Among 16 crystals of space group Amm2, we look for a formation energy of -0.7498 eV/atom, within 0.1000 eV/atom. One candidate at a time, HSE06 calculations in the unnamed plane-wave code give the formation energy. The following table gives the mean nearest-neighbour distance of the candidates, taken from earlier calculations.

| candidate | mean nearest-neighbour distance (Å) |
|---|---|
| Ta2Co4Si3Ge | 2.300 |
| Zr2TeSe | 2.778 |
| YBi3Se2O4 | 2.454 |
| Cu2AgSn | 2.741 |
| In3Ag5 | 2.944 |
| Al3NiCuPt | 2.476 |
| BaNb6O16 | 1.953 |
| Ti2Al5Ag | 2.753 |
| Ta5Mo3N8 | 2.176 |
| SrNb6O16 | 1.948 |
| BaSrCu2Ge6 | 2.685 |
| NiCu2Sn | 2.586 |
| Zr5HfAl2N2 | 2.381 |
| GaAl3N4 | 1.876 |
| Al3CoNiCu | 2.383 |
| Ga3AlN4 | 1.903 |

For crystals of space group Amm2, earlier results link a larger mean nearest-neighbour distance to a higher formation energy in most cases, and we pick candidates accordingly. The first candidate is Al3CoNiCu, and its formation energy comes out as -0.2480 eV/atom. This is too high, so we move to a crystal with a smaller mean nearest-neighbour distance: Ta5Mo3N8, with 2.176 Å. It gives -0.8045 eV/atom. The search therefore ends with this crystal as the one we are looking for.